Which strain along [110] under uniaxial stress gives TiCo4W (F-43m) a mean nearest-neighbour distance of 2.468 Å, within 0.002 Å? We find out by calculation with MACE-MPA-0 in MACE 0.3.16. Only the settings -3, -2, -1 and 0 % are open to us.

The search starts at 0 %, which gives 2.483 Å. At this point the value is too high. A known fact helps here: stretching a crystal usually moves its atoms apart. It points the search toward -1 %. The value for -1 % is 2.469 Å. That result is close enough to the target of 2.468 Å. The search stops here.